For KLaTiO4 (P4/nmm), where does the band gap hit 4.397 eV, to within 0.007 eV, as we vary the pressure? We find out with B3LYP in VASP. All crystal structures had been relaxed with PBEsol before these calculations were run. What we have to work with is a fixed set of settings, namely 0, 2.5, 5 and 7.5 GPa.

We start at 0 GPa, which gives 4.349 eV. An extreme setting was tried first, and its value is too low. The search therefore moves to the remaining side, starting with 2.5 GPa, which yields 4.399 eV. That does it: at 2.5 GPa we get 4.399 eV, which meets the target of 4.397 eV, after two runs. For exactly 4.397 eV, interpolation between the runs gives about 2.40 GPa.